To locate the share of Sn replaced by Ge that brings the volume per atom of WSnO5 (Cm) to 12.158 Å³ (tolerance 0.060 Å³), we carried out a series of SevenNet-l3i5 calculations with SevenNet 0.13.0. Calculations are available only at the following settings: 0, 33.3, 66.7 and 100 %.

The first run, at 33.3 %, gives 12.707 Å³. This lies above the target. A second run at 66.7 %, needed to determine the direction of change, yields 12.345 Å³.

Since the last step was in the correct direction but insufficient, we continued to 100 %, which gives 12.191 Å³. This agrees with the target of 12.158 Å³ within the tolerance, and the search ends after three runs.